The thickness of a film with (001) faces at which the mean nearest-neighbour distance of Co (fcc) reaches 2.415 Å, within 0.001 Å, is sought by calculations with PBEsol in VASP. No settings other than 3.5, 8.8, 14 and 19.3 Å were considered in the runs.

A first run at 19.3 Å gives 2.428 Å. The first run was made at the extreme setting and gave a value that is too high, so only settings on one side remain. The next run, at 8.8 Å, gives 2.415 Å. This result lies within the tolerance, so no further runs are made.